### Finding the pressure at which GaAlN2 (R-3m) reaches a chosen minimum direct gap

The aim here is to find the pressure at which the minimum direct gap of GaAlN2 (R-3m) reaches 2.74 eV, within 0.02 eV. This is done with calculations using PBE in CP2K 2026.2. Calculations can only be carried out at the following settings: 0, 3, 6 and 12 GPa.

A first run is made at 0 GPa, and it gives 2.53 eV. Since the first result was too low and it came from the setting at the very end of the range, the search had to move in the only direction left. This led to 3 GPa, which gave 2.63 eV. A linear estimate from the last two runs gives about 6.3 GPa. The next run is therefore made at 6 GPa, the nearest available setting, and gives 2.73 eV. Since this lies within the tolerance, no further runs are needed.